# Selecting from crystals of three elements by minimum direct gap

The minimum direct gap is to be 0.4 eV, within 0.1 eV, for one of 11 crystals of three elements. Candidates are calculated singly with LAK, using VASP. All structures were first relaxed using PBE+D3(BJ).

The mean atomic mass, already known for each candidate, is listed below.

| candidate | structure | mean atomic mass (u) |
|---|---|---|
| Ge2CO2 | I-4m2 | 37.9 |
| Ga3InTe4 | P3m1 | 104.3 |
| WSeS | P6_3mc | 98.3 |
| In2SeS | P-3m1 | 85.2 |
| BiSbS3 | R3m | 85.4 |
| Ga2SeS | P6_3mc | 62.6 |
| ZnSnO2 | P4mm | 54.0 |
| TiCdCl6 | C2 | 46.6 |
| Zn2PBr | P3m1 | 60.4 |
| Sb2TeSe2 | R3m | 105.8 |
| MoAsF | R3m | 63.3 |

Earlier results for crystals of three elements show that those with a higher mean atomic mass mostly have a smaller minimum direct gap. This guides the choice.

Candidate 1 is Ga3InTe4, with a minimum direct gap of 1.0 eV.

Too high. We therefore take Sb2TeSe2, whose mean atomic mass is higher (105.8 u), and obtain 0.4 eV.

This is the crystal we were looking for, so the search ends here.